# Worked example: the share of Mg replaced by Cd at which MgCl2 (CdI2 type) reaches a given volume per atom

At what share of Mg replaced by Cd does the volume per atom of MgCl2 (CdI2 type) reach 24.0 Å³, to within 0.1 Å³? We answer this with calculations using vdW-DF-C09 in SIESTA 5.4.2. The settings at which a run can be made are 0, 33.3, 66.7 and 100 %, and none besides.

A first calculation at 0 % yields 21.9 Å³.

With the first run made at a limit of the range and its value too low, settings on only one side are left for consideration. 33.3 % is selected next. The result is 22.7 Å³.

From a linear estimate, about 87 % should hit the target. The closest available setting is 100 %, and its result is 24.0 Å³.

That result is close enough to the target of 24.0 Å³, and the search ends after three runs.